The question was which of 12 crystals of space group P2_1/m would reach a band gap of 4.23 eV, to within 0.20 eV. To answer it, the band gap was calculated for one candidate after another with r2SCAN+D3(BJ), using the unnamed code. The following table gives the volume per atom of the candidates, which had been calculated earlier.

| candidate | volume per atom (Å³) |
|---|---|
| GeSn2N4 | 15.052 |
| GeH9C3Cl | 11.009 |
| BiSbTe3 | 33.920 |
| SnH9C3I | 13.524 |
| Y2Si2O7 | 12.719 |
| Sc2Si2O7 | 11.081 |
| La2Si2O7 | 14.661 |
| ThS3 | 25.593 |
| TiS3 | 18.415 |
| HfNbCN | 11.425 |
| ZnSnO2 | 14.720 |
| PbH9C3Cl | 11.680 |

For crystals of space group P2_1/m, earlier results had shown that a larger volume per atom mostly went with a smaller band gap. The next candidate was chosen with this in mind. I started with TiS3, which gave 0.50 eV. The value was too low. The next candidate therefore had a smaller volume per atom: GeH9C3Cl, with 11.009 Å³, which gave 6.01 eV. A linear estimate from the last two results placed the target at a volume per atom of about 13.402 Å³. The nearest candidate left was SnH9C3I (13.524 Å³), which gave 4.32 eV. The result was within the tolerance, so this crystal was the one looked for.